## Locating a crystal with a given formation energy among crystals of four elements

Which of 12 crystals of four elements has a formation energy of −0.595 eV/atom, to within 0.100 eV/atom? The formation energy is calculated for one candidate at a time, with r2SCAN in VASP 6.6.1.

From previous calculations we already know the mean nearest-neighbour distance of each candidate. These values are collected in the following table.

| candidate | mean nearest-neighbour distance (Å) |
|---|---|
| ZrHfSn2S8 (C2/m) | 2.5518 |
| KLaZr2O6 (I-42m) | 2.2029 |
| LiGaNi3Cu3 (Amm2) | 2.4785 |
| TiTaNb2Ni8 (R3m) | 2.4736 |
| RbHf2AlO6 (P4/mmm) | 2.0205 |
| HfTi5C2N2 (C2) | 2.1123 |
| ZrHfSiN3 (P3m1) | 2.0781 |
| Cs2PO3F (Pnma) | 1.9807 |
| Cd5PbSe4S2 (Cm) | 2.6194 |
| Sc2TiSbO6 (R3) | 2.0316 |
| TiNbWC2 (R3m) | 2.1368 |
| Al2GaB3P6 (P3m1) | 2.0985 |

Among crystals of four elements, a larger mean nearest-neighbour distance has mostly gone with a higher formation energy in earlier results. This helps us decide which candidate to try.

The first candidate is KLaZr2O6, whose formation energy comes out at −3.526 eV/atom.

Since the value is too low, we try Cd5PbSe4S2, whose mean nearest-neighbour distance is larger at 2.6194 Å. The result is −0.694 eV/atom.

This is the crystal we were looking for, so the search stops here.